# Adjusting the share of P replaced by As to obtain a chosen volume per atom for In2SbP (P3m1)

At which share of P replaced by As does the volume per atom of In2SbP (P3m1) come to 31.397 Å³, within 0.080 Å³? This question is answered here with PET-OMAD-S calculations in UPET 0.3.1. Only the settings 0, 33.3, 66.7 and 100 % were available for the runs.

Starting at 66.7 %, the calculation returns 30.823 Å³. The result is below the target, but with only one run it is not clear in which direction to change the setting, so I ran a second calculation at 33.3 %, giving 30.285 Å³. Because the last step was in the wrong direction, 100 %, on the opposite side, was tried next, and it gives 31.382 Å³. This is close enough to the target of 31.397 Å³, so the search ended after three runs.